Choosing the biaxial strain in the (0001) plane that gives In2O3 (R-3c) a target in-plane stress

The task in this exercise is to find the biaxial strain in the (0001) plane that brings the in-plane stress of In2O3 (R-3c) to 5.5 GPa, to within 0.6 GPa, using PBE as implemented in VASP 6.6.1. Calculations are available only at the following settings: -2, -1, +1 and +2 %.

To start, we try −2 %, which gives −6.0 GPa. The value so far is too low. Because more stretching needs more tensile stress, the next setting should lie on the side this indicates, so we try −1 %. It gives −3.0 GPa. The linear estimate from the last two runs is about +1.8 %. Taking the nearest setting, +2 %, we find 5.6 GPa. That value lies close enough to the target of 5.5 GPa, and the search stops after three runs.

For reference, all runs from this exercise are collected here in the order they were carried out.

\begin{tabular}{lr}
\hline
strain (\%) & in-plane stress (GPa) \\
\hline
-2 & -6.0 \\
-1 & -3.0 \\
2 & 5.6 \\
\hline
\end{tabular}